The task is to find, among 12 crystals of three elements, one with a band gap of 2.571 eV ± 0.200 eV. Candidates are calculated one after another with HSE03 in the unnamed code. All calculations start from structures that were relaxed earlier with PBEsol. As a guide, the mean atomic mass of each candidate, already known, is listed in the following table.

| candidate | mean atomic mass (u) |
|---|---|
| MgZn7O8 (P3m1) | 38 |
| TiNiO3 (R-3) | 31 |
| CrBiO3 (R32) | 62 |
| SrSnSe3 (P6_3/mmc) | 89 |
| TiGeO4 (Cmmm) | 31 |
| TiSi2O6 (C222) | 22 |
| Ga2SbAs (P-4m2) | 84 |
| LaTaO4 (C2/c) | 64 |
| GaTlSe2 (R-3m) | 108 |
| AlGa2As3 (P3m1) | 65 |
| CrBO3 (R-3c) | 22 |
| MgSiN2 (Pna2_1) | 20 |

The choice of candidates is guided by a trend seen in earlier results for crystals of three elements: where the mean atomic mass is higher, the band gap is mostly smaller.

Starting with AlGa2As3, the calculated band gap is 1.532 eV. The result lies below the target, which points to a lower mean atomic mass. The next candidate is MgZn7O8, with 38 u, and it gives 2.462 eV. With this the search is complete. This crystal meets the target of 2.571 eV within the tolerance.